Search over biaxial strain in its plane for a set electron affinity of As2Se3 (single layer)

As2Se3 (single layer): which biaxial strain in its plane gives an electron affinity of 4.2 eV, to within 0.1 eV? Calculations with PBEsol in GPAW should answer this. Calculations are limited to the settings -1.2, 0, +1.2 and +2.4 %.

Run 1, at 0 %, gives 4.4 eV.
Result above target, direction not yet known. A further run at +2.4 % gives 4.8 eV.
The last two runs, joined by a straight line, meet the target at roughly −1.2 %. Using −1.2 %, the nearest available, gives 4.2 eV.
This is close enough to 4.2 eV, so the search ends here, after three runs.